# Finding the biaxial strain in the (001) plane that sets the volume per atom of TiSi2 (Fddd)

The target is a volume per atom of 14.86 Å³ for TiSi2 (Fddd), with a tolerance of 0.05 Å³. The biaxial strain in the (001) plane is varied, and each setting is calculated with PBE in CP2K. Only the values 0, +1.2, +2.4 and +3.6 % can be sampled in the calculations.

The first run, at 0 %, gives 14.24 Å³. The last value was too low. It is known that stretching a crystal usually gives it more volume. This points to +1.2 % as the next setting. The run gave 14.54 Å³. The last two runs, joined by a straight line, point to about +2.5 %. At +2.4 %, the nearest available setting, the result is 14.84 Å³. With 14.84 Å³ at +2.4 %, the target of 14.86 Å³ is met. In total, three runs were made.